The minimum direct gap of Y3AlO6 (R3) is to reach 4.47 eV within 0.03 eV. The biaxial strain in the (0001) plane needed is found by calculations with PBEsol in VASP. Calculations can be run at -1.6, -0.8, 0, +0.8 and +1.6 % and at no other settings.

Starting at 0 %, the result is 4.65 eV.

The result is too high, but a single run does not give the direction. At +1.6 %: 4.28 eV.

By a straight line through the last two runs, the target lies at about +0.78 %. Run at +0.8 %, the nearest available: 4.46 eV.

The search is complete after three runs, as this result lies within tolerance.

All runs, in the order made:

<table>
<tr><th>strain (%)</th><th>minimum direct gap (eV)</th></tr>
<tr><td>0</td><td>4.65</td></tr>
<tr><td>1.6</td><td>4.28</td></tr>
<tr><td>0.8</td><td>4.46</td></tr>
</table>